Using r2SCAN+D3(BJ)-ATM in the unnamed code, we look for the biaxial strain in its plane that brings the ionisation energy of SnSeS (single layer) to 6.713 eV, within 0.010 eV. Any answer must be taken from the settings that can actually be run, which are 0, +0.75, +1.5 and +3 %.

A first calculation at 0 % yields 6.486 eV. The first run used the setting at one end of the range, and its value came out too low. That leaves only the settings on one side, so +0.75 % is tried next. It gives 6.553 eV.

On a straight line through the two most recent points, the target would be met at about +2.54 %. The closest available setting, +3 %, gives 6.715 eV. That is within the tolerance, and the search is complete.